# Searching crystals of space group P3m1 for a chosen elastic constant C44

Here the goal is an elastic constant C44 of 12.34 GPa, to within 2.00 GPa, and the candidates are 9 crystals of space group P3m1. Using PBEsol in the unnamed plane-wave code, we calculate them one at a time.

The mean nearest-neighbour distance of every candidate is known from previous calculations. Here they are:

| candidate | mean nearest-neighbour distance (Å) |
|---|---|
| Si7Ge5 | 2.382 |
| Cd3Te2Se | 2.720 |
| MgZnCuO3 | 1.949 |
| Al6GaBAs8 | 2.380 |
| GaIn3N4 | 2.072 |
| In3Sb2P | 2.682 |
| Pb4TeSe2S | 2.922 |
| HgCdSe2 | 2.642 |
| TaWMoN3 | 2.174 |

The choice is guided by a pattern seen earlier in crystals of space group P3m1. Those whose mean nearest-neighbour distance is larger mostly have a lower elastic constant C44.

MgZnCuO3 goes first, and its elastic constant C44 comes out at 29.59 GPa. That is too high, so the next pick has a larger mean nearest-neighbour distance: GaIn3N4, at 2.072 Å. It gives 51.30 GPa. So GaIn3N4 went the wrong way. The rule of thumb does not always hold, and the mean nearest-neighbour distance is only part of the picture. Since the result is too high, I moved to Si7Ge5, whose mean nearest-neighbour distance is larger at 2.382 Å, and this gives 52.15 GPa. The result for Si7Ge5 moved away from the target, against the rule of thumb, so the mean nearest-neighbour distance is not all that counts. The search goes on. Since the value is too high, the next candidate should have a larger mean nearest-neighbour distance. We take Cd3Te2Se (2.720 Å) and find 12.42 GPa. So this is the crystal we set out to find, and it took four runs to get there.